This search goes through 11 tin-doped crystals that contain nitrogen to find one with a maximum gap near the Fermi level of 0.680 eV within 0.060 eV. Candidates are calculated one by one using PBEsol in Quantum ESPRESSO. Earlier calculations give the change in volume per atom for each of the candidates, as listed below.

```
candidate  crystal structure                                                                defect  change in volume (%)
Sc2AlInN4               Pmm2                                            Sn-doped, cell of 32 atoms                 1.920
GaAl3N4                Pm-3m                                            Sn-doped, cell of 32 atoms                 4.074
Sc2GaInN4               P3m1                                            Sn-doped, cell of 32 atoms                 2.201
Sc4InN5                 I4/m                                            Sn-doped, cell of 40 atoms                -0.321
YScAl2N4                P2/m                                            Sn-doped, cell of 32 atoms                 0.203
ScN                 P6_3/mmc                                            Sn-doped, cell of 32 atoms                 0.300
AlGa2N3                I-4m2                                            Sn-doped, cell of 30 atoms                 3.577
AlGaIn2N4                I-4                                            Sn-doped, cell of 32 atoms                 0.757
Al5Ga3N8                  Pm                                            Sn-doped, cell of 32 atoms                 3.355
YSc2InN4               I-4m2  Sn-doped, −0.75% biaxial strain in the (001) plane, cell of 40 atoms                -0.295
ScAlGa2N4              P-42m                                            Sn-doped, cell of 32 atoms                 3.225
```

For tin-doped crystals that contain nitrogen, earlier results suggest that the change in volume per atom and the maximum gap near the Fermi level rise together: a larger change in volume per atom mostly means a larger maximum gap near the Fermi level. The choice of candidate follows this rule.

Our first candidate, Sn-doped ScAlGa2N4, gives a maximum gap near the Fermi level of 2.123 eV. Since the result is too high, the next candidate should have a smaller change in volume per atom. We take Sn-doped YSc2InN4 (-0.295 %) and get 0.718 eV. Its value is close enough to 0.680 eV, which makes it the crystal we wanted. The search took two runs.